Selecting from films that contain selenium by electron affinity

Which of 13 films that contain selenium has an electron affinity of 3.4 eV, to within 0.1 eV? Each candidate is calculated in turn with PBEsol in SIESTA.

Each candidate's band gap is already known from earlier work and is given in the table below.

| candidate | crystal structure | film | band gap (eV) |
|---|---|---|---|
| Zn2SeS(11-20) | R3m | 3.9 Å | 3.1 |
| Zn3Te2Se(100) | Imm2 | 6.3 Å | 1.9 |
| ZrHfSe4(100) | I-4m2 | 7.9 Å | 0.3 |
| InCuSeS(11-20) | P3m1 | 6.0 Å | 0.6 |
| GaCuSe2(110) | I-42d | 3.9 Å | 1.9 |
| Nb2SeCO2(100) | P2_1 | 10.9 Å | 0.6 |
| Cu2GeSe3(010) | Cc | 11.7 Å | 0.2 |
| MgCdSe2(11-20) | P3m1 | 6.5 Å | 2.3 |
| SnPbSe2(100) | P4/nmm | 8.7 Å | 0.8 |
| ZnCdSeS(11-20) | R3m | 6.1 Å | 2.1 |
| TeSe5(100) | C2 | 15.8 Å | 0.4 |
| GePb4Te4Se(11-20) | R3m | 8.8 Å | 0.8 |
| SnPbSeS(11-20) | R3m | 6.3 Å | 0.3 |

Candidates are picked using a trend seen in earlier results for films that contain selenium, where a larger band gap mostly goes with a smaller electron affinity.

First, SnPbSe2(100) is calculated: 3.7 eV. The value is above the target. The next candidate has a larger band gap: Zn3Te2Se(100), at 1.9 eV, which gives 3.4 eV. The search is complete after two runs, as this is the crystal sought.